Which pressure brings the density of AlB2P3 (Cmcm) to 2.19 g/cm³, within 0.02 g/cm³? rev-vdW-DF2 calculations in VASP give the answer. Runs are possible only at 0, 1.5, 3 and 6 GPa.

First run at 6 GPa: 2.60 g/cm³. The current result is too high. This points to 3 GPa, because pressure raises the density, and the run at 3 GPa gives 2.40 g/cm³. Drawing a straight line through the last two results puts the target near −0.1 GPa. The closest available setting is 0 GPa, which gives 2.19 g/cm³. This meets the target of 2.19 g/cm³ within tolerance, and no further runs are needed.

Below are all runs from this page, in the order they were made.

\begin{tabular}{lr}
\hline
pressure (GPa) & density (g/cm³) \\
\hline
6 & 2.60 \\
3 & 2.40 \\
0 & 2.19 \\
\hline
\end{tabular}